Which of 8 sheets that contain hafnium has an ionisation energy of 6.9 eV, within 0.1 eV? We calculate the ionisation energy with HSE06 in VASP, one candidate at a time. Before these calculations, the crystal structures had been relaxed with a different method, PBEsol.

From earlier calculations, we already know the band gap of each candidate. They are listed here.

```
candidate,band gap (eV)
ZrHf2S6,1.95
HfO2,6.55
HfS3,1.94
Hf2PtSnS8,1.78
ZrHf2SeS5,1.81
HfSn2Se6,1.10
Zr2Hf2Se3S5,1.33
Hf2SnSe3S3,1.27
```

For sheets that contain hafnium, earlier results suggest that a larger band gap usually goes with a higher ionisation energy. This helps us decide which candidate to try.

We start with HfS3. The calculation gives 6.5 eV. To bring the value up toward the target, we try ZrHf2S6, with a larger band gap of 1.95 eV. The result is 6.9 eV. This is within the tolerance of the target, so this crystal is the one we were looking for.